Choice of biaxial strain in the (0001) plane for a target mean nearest-neighbour distance in Al5BN6 (R3)

At what biaxial strain in the (0001) plane does Al5BN6 (R3) have a mean nearest-neighbour distance of 1.7669 Å, to within 0.0006 Å? I find out with calculations in UPET, using PET-OMAD-S. The available settings are limited to -0.5, 0, +0.5 and +1 %. No other settings can be run.

The first run, at −0.5 %, gives 1.7553 Å. The value so far is too low. Since stretching a crystal usually moves its atoms apart, I move to 0 %, which gives 1.7593 Å. On a straight line through the last two runs the target lies at about +0.95 %, so I go to +1 %, the nearest setting on offer. It gives 1.7672 Å. With this value inside the tolerance, the search is complete after three runs.